**Selecting among crystals of four elements by maximum zone-centre phonon frequency without LO shift**

Among 12 crystals of four elements, one with a maximum zone-centre phonon frequency without LO shift of 609 cm⁻¹ is wanted, to within 20 cm⁻¹. The maximum zone-centre phonon frequency without LO shift is obtained for each candidate in turn with PET-MAD-S 1.6, using UPET.

The following table lists the volume per atom of the candidates, drawn from calculations carried out earlier.

| candidate | structure | volume per atom (Å³) |
|---|---|---|
| Sr3Zr3Sn2C2 | P-4m2 | 23.532 |
| Mg2VBO6 | R3 | 9.501 |
| Ti4V3MoN4 | Pmm2 | 11.726 |
| ZrTi2Ta2N5 | R3m | 10.539 |
| Ta2NbCN2 | Amm2 | 11.635 |
| VW2CN2 | Cm | 9.787 |
| B4Sb2PN | R3m | 13.549 |
| TiNbGeC | R3m | 13.865 |
| GaB4As2N3 | R3m | 10.151 |
| Ga2InSb2As | Imm2 | 28.727 |
| In2BSb2As | Pm | 26.527 |
| Sc2TaBiO8 | I-4 | 11.371 |

For crystals of four elements, previous results indicate that the volume per atom and the maximum zone-centre phonon frequency without LO shift tend to move in opposite directions, a larger volume per atom mostly accompanying a lower maximum zone-centre phonon frequency without LO shift. The next candidate is chosen with this in mind.

For In2BSb2As, the first candidate, the maximum zone-centre phonon frequency without LO shift comes out at 517 cm⁻¹. The value is too low. A crystal with a smaller volume per atom is taken next, Sr3Zr3Sn2C2 (23.532 Å³), and gives 618 cm⁻¹. The search therefore ends here, after two runs, with this crystal as the answer.